The task is to find the biaxial strain in the (100) plane that brings the volume per atom of RuSn2 (I4/mcm) to 18.984 Å³. A deviation of up to 0.040 Å³ is accepted. We use HSE06 in the unnamed code. Only the settings -1.6, -0.8, 0, +0.8 and +1.6 % are available for runs.

A first run at 0 % gives 19.261 Å³. The value so far is too high. It is known that stretching a crystal usually gives it more volume. The next run therefore used −0.8 % and gave 19.067 Å³. This moved toward the target, but not far enough. We go further, to −1.6 %. The result is 18.875 Å³. Two neighbouring settings, −1.6 % and −0.8 %, bracket the target of 18.984 Å³. Their results both fall outside the tolerance. No other settings lie between them. The best is −0.8 %, with 19.067 Å³. Interpolating in a straight line gives about −1.15 %.